# Finding the share of Mo replaced by Ta that gives WMo3 (Immm) a chosen lattice parameter a

For WMo3 (Immm), the task is to find the share of Mo replaced by Ta at which the lattice parameter a equals 3.1386 Å to within 0.0009 Å. The runs below are PET-OMAD-S calculations done in UPET 0.3.1. Calculations are available at 0, 3.7, 6.67 and 16.67 % and at no other settings.

At 6.67 %, the first run gives a value of 3.1421 Å. This is too high, and a single run does not show which way to go. So a second run is made at 16.67 %. It gives 3.1529 Å. A straight line through the last two runs reaches the target at about 3.4 %. The nearest available setting is 3.7 %, which gives 3.1391 Å. This is within the tolerance, so the search ends after three runs.